### CaF2 (fluorite): setting minimum direct gap by strain along [110] under uniaxial stress

This search looks for the strain along [110] under uniaxial stress at which the minimum direct gap of CaF2 (fluorite) comes to 10.844 eV, to within 0.005 eV. HISS calculations, run in the unnamed plane-wave code. The crystal structures used here had been relaxed with r2SCAN. The grid of settings is fixed at -2, -1, 0, +1 and +2 %, so every run has to use one of these.

The starting run, at 0 %, yields 10.890 eV. The value is above target. To find the direction, a second run at +1 % gives 10.843 eV. That meets the target of 10.844 eV within tolerance. Search closed after two runs. Interpolated setting for exactly 10.844 eV: about +0.98 %.